Adjusting biaxial strain in the (0001) plane to reach a chosen density in ZnCdO2 (P3m1)

At which biaxial strain in the (0001) plane does the density of ZnCdO2 (P3m1) come to 6.175 g/cm³, within 0.010 g/cm³? Calculations with PET-MAD-S 1.6, run in UPET, are used to settle this. Runs are possible only at the following settings: 0, +1.5, +3 and +4.5 %.

The search begins at 0 %, where the calculation gives 6.267 g/cm³.

The value obtained so far is too high. Because stretching a crystal usually lowers its density, the search moves to +1.5 %, which gives 6.180 g/cm³.

Since the result falls inside the tolerance, the search is complete after two runs.